On the biaxial strain in the (0001) plane required for a given mean nearest-neighbour distance of Zn2CdHgS4 (P3m1)

Calculations with MACE-MPA-0, performed in MACE, are used to determine the biaxial strain in the (0001) plane at which Zn2CdHgS4 (P3m1) attains a mean nearest-neighbour distance of 2.4162 Å, to within 0.0008 Å. The set of settings at which calculations were possible is limited to -3, -2, -1 and 0 %.

The first calculation, at −2 %, gives 2.4217 Å.

Given that the present result is too high, and given that stretching a crystal usually moves its atoms apart, the appropriate next setting is −3 %. It gives 2.4162 Å. This value meets the target of 2.4162 Å within the tolerance, so no further runs are required.